We search among 15 crystals with the Heusler structure for one with a density of 11.62 g/cm³ within 0.20 g/cm³, computing one candidate after the other with PBEsol in GPAW 26.7.0. The mean atomic mass is known beforehand for every candidate, as the table shows.

```
candidate,mean atomic mass (u)
VAlFe2,47
Ni2RuGe,73
Ni2RuPb,106
NbAlOs2,125
AlGaRu2,75
NiCu2Sn,76
LiTaRu2,98
CuAgPd2,96
FeCo2Si,50
MnAg2Sn,97
AgPd2Ru,105
Ni2RuSn,84
InNi2Ge,76
NbAlRu2,81
Li2CuBi,72
```

Among crystals with the Heusler structure, a higher mean atomic mass mostly goes with a higher density, according to earlier results. This guides our choice of candidates.

First we compute AlGaRu2 and find a density of 9.30 g/cm³.

The result falls short of the target. Next comes LiTaRu2, whose mean atomic mass is higher at 98 u, and it yields 11.70 g/cm³.

This meets the target 11.62 g/cm³, so this crystal is the one we look for. The search ends after two runs.